### Search over strain along [010] under uniaxial stress for a target volume per atom of MgZnO2 (Cm)

The aim was to find the strain along [010] under uniaxial stress that brings the volume per atom of MgZnO2 (Cm) to 11.769 Å³, within 0.008 Å³. I calculated it with PBEsol in VASP. Only the settings -2.4, -1.2, 0, +1.2 and +2.4 % are open to calculation here.

I started at +2.4 %, which gives 11.919 Å³.

The current value is too high. From physics, stretching a crystal usually gives it more volume. The next setting is therefore +1.2 %, and there the value is 11.892 Å³.

Not yet far enough, though in the right direction. At 0 % the result is 11.857 Å³.

A straight line through the two latest runs points to about -3.0 %. The nearest available setting is -2.4 %, where I obtained 11.765 Å³.

I accepted this value, since it lies within the tolerance, and made no further runs.